## Screening crystals of space group P-4m2 that contain oxygen for a given band gap

I looked for a crystal among 11 crystals of space group P-4m2 that contain oxygen with a band gap of 1.38 eV, within 0.20 eV, calculating the band gap for one candidate at a time with r2SCAN in VASP 6.6.1.

Each candidate's formation energy was already available from earlier calculations. I list them here.

| candidate | formation energy (eV/atom) |
|---|---|
| Al2CO | -1.471 |
| Cs2K3LiTeO2 | -1.270 |
| Ba3Sr3GaBiO2 | -1.558 |
| ZrGeO4 | -2.536 |
| HfTiO4 | -3.504 |
| TiSi3O8 | -3.067 |
| HfSi3O8 | -3.140 |
| ZrSi3O8 | -3.105 |
| BiSbO4 | -1.196 |
| ScTaO4 | -3.361 |
| Si3GeO8 | -2.683 |

I picked the next candidate using a trend seen in earlier results for crystals of space group P-4m2 that contain oxygen, where those with a higher formation energy mostly have a smaller band gap.

1. Starting with HfTiO4, I obtain 2.82 eV.
2. Since the result exceeds the target, the next candidate has a higher formation energy. I took ZrSi3O8 (-3.105 eV/atom) and obtained 5.20 eV.
3. The result of ZrSi3O8 departs from the expected trend and moves away from the target, so more than the formation energy is involved. The search went on. To bring the result down, I turned to Al2CO, which has a higher formation energy of -1.471 eV/atom. Its result is 1.40 eV.

The search therefore ends here, with this crystal as the one sought.